## Finding the strain along [110] under uniaxial stress that gives GaBAs2 (P-4m2) a target mean nearest-neighbour distance

The search looks for the strain along [110] under uniaxial stress that brings the mean nearest-neighbour distance of GaBAs2 (P-4m2) to 2.199 Å within 0.001 Å, using SCAN calculations in VASP. The available settings are -3.6, -2.4, -1.2 and 0 %. Runs at other settings are not possible.

At -2.4 %, the first calculation gives 2.203 Å.
With the value too high, the search moves toward -3.6 % because stretching a crystal usually moves its atoms apart. That run gives 2.199 Å.
This meets the target 2.199 Å within the tolerance. The search ends here, after two runs.